The target is an electron affinity of 1.732 eV, within 0.100 eV. The candidates are 12 films with (001) faces that contain chlorine. Each run uses PBEsol in VASP on one candidate. Earlier calculations give the mean nearest-neighbour distance for every candidate. They are listed below.

<table>
<tr><th>candidate</th><th>crystal structure</th><th>film</th><th>mean nearest-neighbour distance (Å)</th></tr>
<tr><td>K2Na3Cl5(001)</td><td>–</td><td>14 Å, K at the surface</td><td>2.80</td></tr>
<tr><td>CdBiS2Cl(001)</td><td>Pnma</td><td>12.5 Å</td><td>2.56</td></tr>
<tr><td>CdCl2(001)</td><td>Pnnm</td><td>9.7 Å</td><td>2.53</td></tr>
<tr><td>LiInCl2(001)</td><td>–</td><td>9 Å, Li at the surface</td><td>2.42</td></tr>
<tr><td>NaAgCl2(001)</td><td>–</td><td>11 Å, Na at the surface</td><td>2.72</td></tr>
<tr><td>InAuCl2(001)</td><td>–</td><td>9 Å, Au at the surface</td><td>2.42</td></tr>
<tr><td>Na5Br2Cl3(001)</td><td>C2/m</td><td>12.8 Å</td><td>2.76</td></tr>
<tr><td>CsCl(001)</td><td>rock salt</td><td>3.4 Å</td><td>3.45</td></tr>
<tr><td>Na3Ag2Cl5(001)</td><td>–</td><td>14 Å, Ag at the surface</td><td>2.72</td></tr>
<tr><td>Na2AgCl3(001)</td><td>–</td><td>8 Å, Na at the surface</td><td>2.72</td></tr>
<tr><td>NaCl(001)</td><td>rock salt</td><td>11.2 Å</td><td>2.78</td></tr>
<tr><td>AgCl(001)</td><td>rock salt</td><td>13.6 Å</td><td>2.70</td></tr>
</table>

The choice of candidates is guided by earlier results. For films with (001) faces that contain chlorine, those with a larger mean nearest-neighbour distance mostly have a smaller electron affinity.

The first candidate is CdBiS2Cl(001). Its electron affinity comes out as 4.117 eV.

This result is too high. A crystal with a larger mean nearest-neighbour distance is therefore next. This is K2Na3Cl5(001), with a mean nearest-neighbour distance of 2.80 Å. It gives 0.803 eV.

The value is below the target. The next candidate should have a smaller mean nearest-neighbour distance. AgCl(001) has 2.70 Å, and it gives 4.490 eV.

By a straight line through the last two points, the target lies near a mean nearest-neighbour distance of 2.77 Å. Of the candidates left, NaCl(001) is closest, with 2.78 Å. It yields 1.684 eV.

The target of 1.732 eV is reached within the tolerance. This crystal is the answer, found after four runs.